### Search among point defects in crystals that contain arsenic for a wanted change in volume per atom

Of 13 point defects in crystals that contain arsenic, which reaches a change in volume per atom of -2.6 % (tolerance 0.1 %)? Each candidate is calculated in turn with rev-vdW-DF2 in CP2K 2026.2. Candidates and their distance to the site's neighbours from prior calculations:

| candidate | crystal structure | defect | mean distance to neighbours (Å) |
|---|---|---|---|
| GaAs | zinc blende | 12.5% Si | 2.40 |
| WAsI | Pm | 25% Nb | 2.86 |
| Al2Ga2Sb2AsP | Pm | 12.5% Si | 2.55 |
| SrAl2InAs | P3m1 | Pb-doped, cell of 30 atoms | 2.93 |
| InAs | zinc blende | 25% Pb | 2.82 |
| Cu3AsSe4 | I-42m | Mo-doped, cell of 32 atoms | 2.40 |
| CdGeAs2 | I-42d | Si-doped, cell of 32 atoms | 2.51 |
| AlGaInAs3 | Imm2 | 6.67% Se | 2.68 |
| Al2AsP | P-4m2 | Ge-doped, cell of 32 atoms | 2.46 |
| AlAs | zinc blende | Cl-doped, cell of 54 atoms | 2.66 |
| CuAsS | Pnma | 25% P | 2.34 |
| Al4BSbAs4 | Cm | Pb-doped, cell of 30 atoms | 2.81 |
| Zr2AlAsTe2 | P-4m2 | 25% Ge | 2.82 |

Earlier results for point defects in crystals that contain arsenic show that a larger distance to the site's neighbours mostly goes with a larger change in volume per atom. This guides the choice of the next candidate.

For InAs with 25% Pb, calculated first, the result is 5.9 %. Since the value is above the target, CuAsS with 25% P follows, with its smaller distance to the site's neighbours of 2.34 Å. It gives -2.6 %. This crystal is the one sought. Search complete.